The task was to find the share of In replaced by Al at which the lattice parameter a of ScInN2 (C2/m) reached 16.090 Å, within 0.050 Å. This was determined with PBEsol calculations in GPAW. The available runs covered 0, 33.3, 66.7 and 100 %, and nothing in between or beyond.

The first run, at 100 %, gave 15.717 Å. The initial setting was at one end of the range, and the result was too low. All remaining candidates lay on one side of it. The next run used 66.7 % and gave 16.090 Å. That value lay within the tolerance, and the search was closed.